This search looks for a crystal with a Fermi velocity of 5.0 ×10⁵ m/s, within 0.2 ×10⁵ m/s, among 10 crystals of space group P-6m2. The Fermi velocity is calculated with PBE in SIESTA, one candidate at a time. For each candidate, the mean nearest-neighbour distance is already known from earlier calculations. The table shows these values.

```
candidate  mean nearest-neighbour distance (Å)
CuRu3                                     2.63
TiMoSi2                                   2.59
ZrWGe2                                    2.61
HfTaC2                                    2.26
AlPb3                                     3.24
ZrTaN2                                    2.24
TiTaN2                                    2.17
HfTaN2                                    2.23
Hg2AsF                                    2.64
AgAu2Sn                                   2.82
```

The choice of candidates is guided by earlier results for crystals of space group P-6m2. In these, the Fermi velocity is mostly higher when the mean nearest-neighbour distance is larger.

The search begins with TiMoSi2, which gives a Fermi velocity of 4.0 ×10⁵ m/s.

The target is higher than this result. The next choice is AgAu2Sn, whose mean nearest-neighbour distance is larger, at 2.82 Å. It gives 8.2 ×10⁵ m/s.

The linear estimate through the last two points is a mean nearest-neighbour distance of about 2.64 Å. No remaining candidate matches it exactly. Hg2AsF is nearest, at 2.64 Å, and gives 6.4 ×10⁵ m/s.

Fitting a straight line to the last two results gives a mean nearest-neighbour distance of about 2.50 Å. Of the candidates left, ZrWGe2 is closest, with 2.61 Å. It yields 3.6 ×10⁵ m/s.

This result is too low. The next candidate therefore has a larger mean nearest-neighbour distance. It is CuRu3, with a mean nearest-neighbour distance of 2.63 Å. Its result is 5.0 ×10⁵ m/s.

This is the crystal the search was looking for. It was found after five runs.